Density of TaAs (I4_1md) as a function of pressure

The pressure giving TaAs (I4_1md) a density of 12.9 g/cm³ (within 0.2 g/cm³) is sought. Each run uses r2SCAN in the unnamed code. Runs are available only at 0, 2.1, 4.5 and 22.5 GPa.

Initial setting 22.5 GPa, result 13.5 g/cm³. Because pressure raises the density, a value that is too high calls for a step toward 4.5 GPa. Run at 4.5 GPa: 12.5 g/cm³. Search ends without a match. The target, 12.9 g/cm³, falls between the results for the adjacent settings 4.5 GPa and 22.5 GPa, and both miss the tolerance. 4.5 GPa comes closest with 12.5 g/cm³. A straight line between them crosses the target near 11.7 GPa.